## Search over biaxial strain in the (11-20) plane for the target strain normal to the plane of TiCrC2 (R-3m)

This search looks for the biaxial strain in the (11-20) plane at which the strain normal to the plane of TiCrC2 (R-3m) comes to 0.98 %, within 0.09 %, using PBEsol in VASP 6.6.1. For this question, the workflow performs runs at -1.5, -0.75, +0.75 and +1.5 % and at no intermediate setting.

At −0.75 %, the first calculation yields 0.47 %. Because a crystal that is stretched in a plane usually gets thinner across it, a result that is too low points to −1.5 % as the next setting. That run gives 0.96 %. This value falls within the tolerance, and the search concludes.